Matching a wanted effective hole mass within crystals that contain lithium: a computational search

Using GPAW with PBE, we calculate the effective hole mass of 10 crystals that contain lithium, one at a time, until one reaches 0.776 mₑ within 0.060 mₑ. For each candidate, the band gap is already known from earlier calculations:

```json
[
  {"candidate": "Li2NbBiO6", "structure": "R3", "band gap (eV)": 1.5},
  {"candidate": "Li2HCl", "structure": "P4/mbm", "band gap (eV)": 2.8},
  {"candidate": "Na2Li2TeSe", "structure": "R3m", "band gap (eV)": 2.1},
  {"candidate": "LiInTe2", "structure": "I4/mcm", "band gap (eV)": 0.5},
  {"candidate": "Li4Ta3NbO12", "structure": "R3", "band gap (eV)": 3.4},
  {"candidate": "Li2HgI4", "structure": "I-4", "band gap (eV)": 2.1},
  {"candidate": "BaLiPdH3", "structure": "P6_3/mmc", "band gap (eV)": 1.3},
  {"candidate": "Li3As", "structure": "P6/mmm", "band gap (eV)": 1.0},
  {"candidate": "Li4CdP2", "structure": "R-3m", "band gap (eV)": 0.7},
  {"candidate": "Na3Li4AgSe4", "structure": "P-43m", "band gap (eV)": 1.8}
]
```

For crystals that contain lithium, earlier results suggest that the effective hole mass is mostly larger where the band gap is larger, and the search follows this trend.

1. Li4Ta3NbO12 comes first, and its effective hole mass is 3.011 mₑ.
2. To bring the value down, the search moves to a smaller band gap and takes Li3As (1.0 eV), which gives 0.583 mₑ.
3. A straight line through the last two results puts the target at a band gap of about 1.2 eV. The closest remaining candidate is BaLiPdH3 (1.3 eV), which gives 0.478 mₑ.
4. For BaLiPdH3, the value went the wrong way despite its band gap, which shows that other factors matter too. The search goes on. Since the value falls short, we try Na3Li4AgSe4, whose band gap is larger at 1.8 eV. It gives 0.592 mₑ.
5. The last two results point, on a straight line, to a band gap of about 2.6 eV. The nearest remaining crystal is Li2HCl, with 2.8 eV, giving 0.733 mₑ.

This crystal is the one we were looking for, and the search ends here after five runs.